**Finding a crystal with a chosen density among crystals that contain nitrogen**

We look for a crystal with a density of 4.6 g/cm³, give or take 0.2 g/cm³, among 10 crystals that contain nitrogen. Each candidate is calculated in turn with PBE in VASP.

Below are the candidates together with their known mean atomic mass.

| candidate | mean atomic mass (u) |
|---|---|
| AlGa2N3 (P3m1) | 34.74 |
| BN (Cmcm) | 12.41 |
| GaAlN2 (Pna2_1) | 31.18 |
| AuW2N3 (P6/mmm) | 101.11 |
| Y2Be2N (Immm) | 41.97 |
| Nb5N (I4/m) | 79.76 |
| BN (P4_132) | 12.41 |
| B6N (P-31m) | 11.27 |
| Cr3N (P4/mmm) | 42.50 |
| Ca2Ge2N (P4/mmm) | 47.88 |

To choose among the candidates, we relied on a trend seen in earlier results for crystals that contain nitrogen: a higher mean atomic mass mostly comes with a higher density.

The search begins with Nb5N. Its density is 8.2 g/cm³. Too high, so we move to a lower mean atomic mass. The candidate Cr3N has 42.50 u and gives 6.5 g/cm³. The result is above the target. We therefore pick GaAlN2, whose mean atomic mass is lower at 31.18 u, and obtain 4.6 g/cm³. This crystal is the one the search was after. Finding it took three runs in total.